**Searching crystals of space group R32 that contain oxygen for a target mean nearest-neighbour distance**

Goal: find which of 12 crystals of space group R32 that contain oxygen comes to a mean nearest-neighbour distance of 1.925 Å, within 0.010 Å. I ran SCAN in VASP, one candidate after another. The candidates, with their known mean atomic mass:

| candidate | mean atomic mass (u) |
|---|---|
| LaAl2InO6 | 40.37 |
| RbZn2BCl2O3 | 38.44 |
| SiO2 | 20.03 |
| MgAl2SnO6 | 29.30 |
| RbZn2BH2O3 | 30.78 |
| LaYAl2O6 | 37.78 |
| ZrAl2PbO6 | 44.84 |
| Mg3Zn3Se4O2 | 51.41 |
| CaZrAl2O6 | 28.13 |
| BaZrAl2O6 | 37.85 |
| YAlO3 | 32.78 |
| LuYAl2O6 | 41.38 |

I chose the next candidate using a trend from earlier results for crystals of space group R32 that contain oxygen: where the mean atomic mass is higher, the mean nearest-neighbour distance is mostly larger as well.

1. I started with Mg3Zn3Se4O2, which gives 2.262 Å.
2. Since the result is above the target, I picked YAlO3, with a lower mean atomic mass of 32.78 u. Its result is 2.003 Å.
3. Linear estimate: mean atomic mass of about 27.17 u. Nearest candidate left: CaZrAl2O6 (28.13 u), result 1.930 Å.

This crystal fits the target within the tolerance, and I stopped the search after three runs.